# Finding the biaxial strain in the (001) plane that gives Ba2HfTiO6 (P4mm) the wanted volume per atom

At what biaxial strain in the (001) plane does the volume per atom of Ba2HfTiO6 (P4mm) come to 14.68 Å³ (within 0.05 Å³)? To find out, we ran PET-OMat-S calculations in UPET 0.3.1. The available settings are -3, -1.5, 0, +1.5 and +3 %, and no others can be run.

At 0 %, the first calculation gives 14.15 Å³. So far the result is too low. The physics helps here: stretching a crystal usually gives it more volume. Following that, we go to +3 %, which gives 14.70 Å³. With that, the result is inside the tolerance and no further runs are needed.